Locating a crystal of required estimated Vickers hardness among crystals that contain gallium

A crystal is sought among 11 crystals that contain gallium whose estimated Vickers hardness lies within 0.3 GPa of 4.6 GPa. The candidates are calculated in turn with PET-OMAD-S+D3(BJ), run in UPET 0.3.1. Earlier calculations give the following values of formation energy for the candidates.

| candidate | structure | formation energy (eV/atom) |
|---|---|---|
| Ga4In4As7P | Pm | -0.19 |
| AlGaInN3 | P3m1 | -0.68 |
| AlGaInN3 | P2_1 | -0.77 |
| GaIn2Sb2As | Imm2 | -0.04 |
| GaAs | zinc blende | -0.27 |
| Ga5In2P7 | R3m | -0.29 |
| Al3GaIn2Sb2As4 | C2 | -0.15 |
| GaInSb2 | Ima2 | -0.01 |
| AlGaInSbAs2 | C2 | -0.15 |
| Al3GaSb2As2 | Pm | -0.18 |
| Al3GaAs2P2 | Pm | -0.40 |

For crystals that contain gallium, earlier results suggest that a higher formation energy usually comes with a lower estimated Vickers hardness, so the choice follows that trend.

We start with Al3GaAs2P2, which gives 5.9 GPa.

This is too high, so a crystal with a higher formation energy is taken next: Ga5In2P7, with -0.29 eV/atom. It gives 5.8 GPa.

The value is too high. Moving to a higher formation energy, we calculate Ga4In4As7P, whose formation energy is -0.19 eV/atom, and obtain 4.5 GPa.

With a result this close to 4.6 GPa, this crystal is the one looked for, and the search is complete.